Tuning the band gap of Ge3N4 (P6_3/m) by biaxial strain in the (0001) plane

The aim is to find the biaxial strain in the (0001) plane at which the band gap of Ge3N4 (P6_3/m) reaches 4.052 eV, within 0.020 eV. Calculations with PBE0@PBE in GPAW are used to answer this. The calculations start from structures previously relaxed with PBEsol. Because the runs were restricted to 0, +0.5, +1 and +1.5 %, intermediate settings are not considered here.

The first run, at +1.5 %, gives 3.801 eV. Because the opening run at the extreme end of the range already produced a value below the target, the search could move in one direction only. At +1 % the result was 3.933 eV.

Drawing a straight line through the two most recent results puts the target near +0.55 %. The closest setting that can be used, +0.5 %, yields 4.058 eV. This lies within the tolerance, and the search ends.

In order of execution, the runs are summarized in the table below.

<table>
<tr><th>strain (%)</th><th>band gap (eV)</th></tr>
<tr><td>1.5</td><td>3.801</td></tr>
<tr><td>1</td><td>3.933</td></tr>
<tr><td>0.5</td><td>4.058</td></tr>
</table>